## The effective hole mass of crystals that contain tin and the choice of a crystal

Here the search runs over 10 crystals that contain tin. The aim is an effective hole mass of 1.4 mₑ, within 0.1 mₑ, and each candidate is calculated separately with PBE in the unnamed code. We begin from the band gap of the candidates, available from earlier calculations and listed below.

```
candidate            band gap (eV)
GeSn3F8 (C2)                  3.44
ZnCdSn2O6 (R3)                1.12
HfCd2SnO6 (R3)                1.84
Ti2SnPbO6 (P4/mmm)            1.31
K2SnPbBr6 (P4/mmm)            1.04
CdSnPb4Te6 (P-3m1)            0.55
Ge3SnF8 (C2)                  3.82
GeSnO4 (Cmmm)                 0.67
ZnCd3Sn2Se5S (P3m1)           0.47
SnAs2H5CI3 (Amm2)             0.70
```

Among crystals that contain tin, a larger band gap has mostly gone together with a larger effective hole mass in earlier results, and the search makes use of this.

The first candidate is ZnCdSn2O6, whose effective hole mass comes out as 2.5 mₑ. Since the value is too high, the next candidate is ZnCd3Sn2Se5S, with a smaller band gap of 0.47 eV. Its result is 1.0 mₑ. A straight line through the last two results puts the target at a band gap of about 0.64 eV. Of the remaining candidates, GeSnO4 comes nearest, at 0.67 eV, and it gives 1.4 mₑ. Its result lies within the tolerance of the target, so this is the crystal sought, found after three runs.